# Looking through crystals that contain tin for a given band gap

Among 10 crystals that contain tin, I searched for one with a band gap of 2.3 eV, to within 0.1 eV, calculating candidates one by one with r2SCAN in VASP. Before these calculations I relaxed the structures with PBEsol.

Below are the candidates with their known mean atomic mass.

| candidate | mean atomic mass (u) |
|---|---|
| TaGeSnC (Pmm2) | 96 |
| Fe12SnPbBi2 (P-6m2) | 88 |
| LiSnBO4 (I-4) | 29 |
| AlSnBrN2 (I-4m2) | 51 |
| Ba3HfSn2O9 (Cmmm) | 65 |
| ZnCdSn2O4 (Pmm2) | 60 |
| Si2GeSnO8 (Pm) | 31 |
| Mn3Sn (P6_3/mmc) | 71 |
| WSnO5 (Pmn2_1) | 55 |
| InPtSn (Pmmn) | 143 |

In earlier results for crystals that contain tin, the mean atomic mass and the band gap mostly move in opposite directions, with a higher mean atomic mass usually meaning a smaller band gap. This guides my choice.

The first run, on Fe12SnPbBi2, gives 0.0 eV. The value falls short, so the next candidate is Si2GeSnO8, with the lower mean atomic mass of 31 u. I get 3.0 eV. The last two results define a straight line that reaches the target at a mean atomic mass of about 44 u. Of the candidates not yet calculated, AlSnBrN2 (51 u) is closest, and its result is 0.9 eV. After three runs, I have not found a suitable crystal. The results and the search rule place the wanted mean atomic mass between 31 u and 51 u, and no remaining candidate lies there. Si2GeSnO8 came closest, with 3.0 eV.